**Screening films with (010) faces by minimum direct gap**

Goal: a minimum direct gap of 3.68 eV, to within 0.10 eV. The candidates are 13 films with (010) faces. PBEsol calculations in Quantum ESPRESSO 7.5 are run for one at a time.

The mean nearest-neighbour distance of every candidate is known from earlier calculations. Here they are.

| candidate | crystal structure | film | mean nearest-neighbour distance (Å) |
|---|---|---|---|
| La2S2O(010) | Pnma | 6.1 Å | 2.49 |
| HfTiO4(010) | P2_1/m | 3.8 Å | 1.85 |
| GaAuO3(010) | Cc | 18.8 Å | 1.92 |
| Sr2ZnWO6(010) | P2_1/c | 8.4 Å | 1.98 |
| ZnSiN2(010) | Pna2_1 | 15.6 Å | 1.79 |
| Ba2LaNbO6(010) | C2/m | 12.1 Å | 2.15 |
| Sc3AlInN5(010) | Cm | 8.9 Å | 2.13 |
| YTaO4(010) | P2_1/c | 9.9 Å | 1.95 |
| Y2HfSiO7(010) | Cm | 13.8 Å | 1.85 |
| ZnSiS3(010) | Cc | 22.2 Å | 2.13 |
| SrCa3O4(010) | C2/m | 8.6 Å | 2.30 |
| Mg3ZnO4(010) | C2/m | 4.5 Å | 2.03 |
| Al3GaIn2As3P3(010) | Cm | 18.2 Å | 2.41 |

Earlier results for films with (010) faces show a trend. Those with a larger mean nearest-neighbour distance mostly have a smaller minimum direct gap. This guides the choice.

We start with La2S2O(010). The result is 2.02 eV.

Below target, so the search turns to a smaller mean nearest-neighbour distance. Ba2LaNbO6(010) has 2.15 Å and gives 2.63 eV.

This falls short. A smaller mean nearest-neighbour distance should help, so YTaO4(010) is tried. Its mean nearest-neighbour distance is 1.95 Å, its result 3.63 eV.

Close enough. This is the crystal with a result near 3.68 eV, and no more candidates are needed.